We looked for a defect formation energy of 2.526 eV, within 0.100 eV, among 12 titanium vacancies. One candidate at a time was calculated with PET-OMat-S in UPET 0.3.1. Earlier calculations provide the outward shift of the neighbours for every candidate. These values are given in the following table.

```
candidate  crystal structure                                                                defect  mean outward shift of neighbours (Å)
HfTi2NbN4               Pmm2                            Ti vacancy (site 2 of 2), cell of 31 atoms                                   0.0
TiAl3                   C2/m                                          Ti vacancy, cell of 23 atoms                                   0.0
TiCdAsP                  R3m  Ti vacancy, +1% biaxial strain in the (0001) plane, cell of 31 atoms                                  −0.6
TiPdGe                 P-62m                                          Ti vacancy, cell of 26 atoms                                   0.0
ScTiN2                  Pmmn                                          Ti vacancy, cell of 31 atoms                                   0.1
Ti3Sn             Cu3Au type                                          Ti vacancy, cell of 31 atoms                                   0.0
Ti                       hcp                                          Ti vacancy, cell of 35 atoms                                   0.0
NaTi2O4               spinel                                          Ti vacancy, cell of 27 atoms                                   0.3
Ti2SnB              P6_3/mmc                                          Ti vacancy, cell of 31 atoms                                   0.0
HfTi3C2N2             P4/mmm                    Ti vacancy (next to 2 C and 4 N), cell of 31 atoms                                   0.1
Ti6ZnSn                P-6m2                            Ti vacancy (site 2 of 2), cell of 23 atoms                                   0.0
KLaTi2O6              P4/mmm                                          Ti vacancy, cell of 39 atoms                                   0.1
```

For titanium vacancies, earlier results indicate that the defect formation energy is mostly higher where the outward shift of the neighbours is larger. The choice of candidates follows this trend. For the first candidate, the Ti vacancy in KLaTi2O6, the defect formation energy came out as 14.127 eV. Since the value was above the target, we chose a crystal with a smaller outward shift of the neighbours. The choice was the Ti vacancy in TiCdAsP, at −0.6 Å, which gave 1.976 eV. The last result fell short of the target. We therefore moved to a larger outward shift of the neighbours and calculated the Ti vacancy in HfTi2NbN4 (0.0 Å), obtaining 2.507 eV. It is therefore the crystal that was looked for. The search required three runs.